## Selecting from crystals that contain vanadium by elastic constant C33

Problem: find one of 11 crystals that contain vanadium with an elastic constant C33 of 300 GPa, allowing 10 GPa. Calculations use SevenNet-0 in SevenNet, one candidate at a time.

From earlier calculations, the candidates have the following formation energy:

```
candidate       structure  formation energy (eV/atom)
ZrHfTa2Nb2V2C8        R3m                      −0.634
HfVN2               P-6m2                      −1.302
Ta3V7Ge6            P-62m                      −0.382
V3Cu2              I4/mmm                       0.063
VMoN2                R-3m                      −0.657
HfVNiSi2            I-4m2                      −0.621
V2CrWN4             P-3m1                      −0.722
HfTaVN3               P-6                      −1.028
HfV3CN3              P4mm                      −1.042
ZrV2N3             I4/mmm                      −1.164
VMnAs2              P-3m1                      −0.351
```

For crystals that contain vanadium, earlier results indicate that the elastic constant C33 is mostly lower where the formation energy is higher. The choice of candidates follows this trend.

We begin with ZrV2N3 and obtain 451 GPa. This result is too high. A crystal with a higher formation energy is tried next. That is V2CrWN4, with a formation energy of −0.722 eV/atom. It gives 581 GPa. The rule of thumb fails for V2CrWN4: its result is further from the target. The formation energy does not account for everything, so the search goes on. Since the target has been exceeded, V3Cu2 is chosen for its higher formation energy of 0.063 eV/atom, and it gives 301 GPa. The result meets the target of 300 GPa, so this is the crystal that was looked for.